AlGa2As2P (I-4m2): adjusting biaxial strain in the (001) plane to reach a set band gap

The question was at which biaxial strain in the (001) plane the band gap of AlGa2As2P (I-4m2) reaches 1.37 eV, within 0.03 eV. We answered it with G0W0@PBEsol calculations in VASP. The structures used here had been relaxed beforehand with PBE. Runs were only possible at 0, +1, +2 and +3 %.

We started at +2 %, which gave 1.53 eV.

The value was above the target. Since the direction was not yet known, we tried +3 % next and got 1.37 eV. With that, the target was met and the search was closed.